**Biaxial strain in the (111) plane as a handle on the density of SiC (zinc blende)**

We look for the biaxial strain in the (111) plane at which SiC (zinc blende) has a density of 3.34 g/cm³, within 0.01 g/cm³, using Tersoff in LAMMPS 22 Jul 2025. We can run the calculations at 0, +1, +2 and +3 %, and at no other settings.

At 0 %, the first result is 3.40 g/cm³. Because stretching a crystal usually lowers its density, a value that is too high calls for +1 % next. This run gives 3.34 g/cm³. This result is close enough to 3.34 g/cm³, so we stop here.